# The mean nearest-neighbour distance of MgAu (CsCl type) as a function of pressure

For MgAu (CsCl type) I wanted the pressure at which the mean nearest-neighbour distance reaches 2.76 Å, within 0.01 Å. I searched for it with LAK calculations in VASP. The available settings are 0, 4, 8 and 12 GPa. No runs are possible between or beyond these values.

The search began at 0 GPa, with a result of 2.87 Å.
The value so far is too high. Since pressure usually brings the atoms closer together, I moved to 8 GPa, which gave 2.79 Å.
Drawing a straight line through the last two results, I expected the target near 11.0 GPa. The closest setting I could use was 12 GPa, which gave 2.76 Å.
Since this lies within the tolerance, no further runs were needed. The search took three runs in total.

All runs mentioned so far are listed below in the order in which they were run.

```
pressure (GPa)  mean nearest-neighbour distance (Å)
0                                              2.87
8                                              2.79
12                                             2.76
```